Determination of the pressure that sets the mean nearest-neighbour distance of YRu2Si2 (I4/mmm)

Target: a mean nearest-neighbour distance of 2.5196 Å for YRu2Si2 (I4/mmm), within 0.0020 Å. Parameter: pressure. Method: PET-OMat-S in UPET. Runs are limited to 0, 4, 8 and 12 GPa.

At 0 GPa, the calculated value is 2.5364 Å. So far the value is too high. It is known that pressure usually brings the atoms closer together. The next setting is therefore 8 GPa, which gives 2.5050 Å. A linear estimate from the last two points puts the target near 4.3 GPa. The run at 4 GPa, the closest available setting, gives 2.5199 Å. The result is within the tolerance, so no further runs are needed. Total: three runs.